In this example we wanted to know at which biaxial strain in the (0001) plane the volume per atom of SiGe3 (P3m1) reached 21.431 Å³, within 0.070 Å³. We answered this with Tersoff calculations in LAMMPS. We restricted ourselves to -4.5, -3, -1.5 and 0 %, because no calculations could be carried out at any other setting.

We started at 0 % and got 21.936 Å³.

At this point the value was too high. We knew that stretching a crystal usually gives it more volume, so we chose -3 % as the next setting, on the side that this pointed to. It gave 20.935 Å³.

A linear estimate from the last two runs put the target near -1.5 %. We used -1.5 %, the closest setting we could take, and obtained 21.431 Å³.

This met the target of 21.431 Å³ within the tolerance, so we stopped.